## Matching a target maximum zone-centre phonon frequency without LO shift among crystals that contain tin

Which of 12 crystals that contain tin has a maximum zone-centre phonon frequency without LO shift of 232.3 cm⁻¹, within 20.0 cm⁻¹? The maximum zone-centre phonon frequency without LO shift is calculated with SevenNet-0 in SevenNet, one candidate at a time. Here is the mean atomic mass of every candidate, which is known beforehand.

\begin{tabular}{lrr}
\hline
candidate & structure & mean atomic mass (u) \\
\hline
CdSnO3 & R-3 & 55.8 \\
Ba4CdHgSn2 & R-3m & 137.5 \\
Cu3AuSn4 & P2/m & 107.8 \\
BaTi2SnO6 & Fm-3m & 44.8 \\
CuAgSn2 & P3m1 & 102.2 \\
Ge3SnTe3Se & Cm & 99.8 \\
HfRuSn2O6 & C2/m & 61.3 \\
Sn6SeS5 & P2/m & 79.3 \\
ZnHgSn2O6 & R3 & 59.9 \\
CdW2SnO8 & P2 & 60.6 \\
NiCu2Sn & Amm2 & 76.1 \\
ScSn2BiO6 & Imm2 & 58.7 \\
\hline
\end{tabular}

Among crystals that contain tin, a higher mean atomic mass has mostly gone with a lower maximum zone-centre phonon frequency without LO shift in earlier results. That is used here to pick candidates. For the first candidate, ScSn2BiO6, the calculated maximum zone-centre phonon frequency without LO shift is 662.9 cm⁻¹. The result is above the target. Moving to a higher mean atomic mass, we try CuAgSn2 (102.2 u), which gives 127.8 cm⁻¹. Joining the last two results with a straight line suggests a mean atomic mass near 93.7 u. Among those left, Ge3SnTe3Se is nearest with 99.8 u. It comes out at 171.1 cm⁻¹. The result is below the target. Moving to a lower mean atomic mass, we try Sn6SeS5 (79.3 u), which gives 230.8 cm⁻¹. This is the crystal we were looking for, found after four runs.